We look for the pressure that brings the lattice parameter c of PtTeS (P3m1) to 4.658 Å, to within 0.003 Å, with PBE+D3(BJ) calculations run in GPAW. The available settings are 0, 0.5, 1 and 1.5 GPa, and no others.

Starting point: 0 GPa, giving 4.715 Å. So far the result is too high, and pressure usually shortens the lattice parameters. The search therefore moves to 1 GPa and obtains 4.675 Å. A linear estimate based on the last two runs gives about 1.42 GPa. The closest setting available is 1.5 GPa, with 4.657 Å. The result is close enough to 4.658 Å, and the search ends here.